Search over share of Si replaced by Ge for a chosen shear modulus in Mg2Si (antifluorite)

The shear modulus of Mg2Si (antifluorite) is to be brought to 45.7 GPa, within 0.4 GPa, by adjusting the share of Si replaced by Ge. Each setting is calculated with PET-OMat-S using UPET 0.3.1. Calculations are available only at the following settings: 0, 25, 50, 75 and 100 %.

The first setting tried is 75 %, and the value there is 40.3 GPa. The value is too low. As a single run gives no direction, a second is made at 50 %, giving 43.1 GPa. A straight line through the last two runs reaches the target at about 27 %. The nearest available setting is 25 %, which gives 44.8 GPa.

The last step went the right way but not far enough, so the next run is at 0 %. It gives 45.8 GPa. That is close enough to 45.7 GPa, and no further runs are made. In total four runs were needed. Between the runs, interpolation puts exactly 45.7 GPa at about 2.5 %.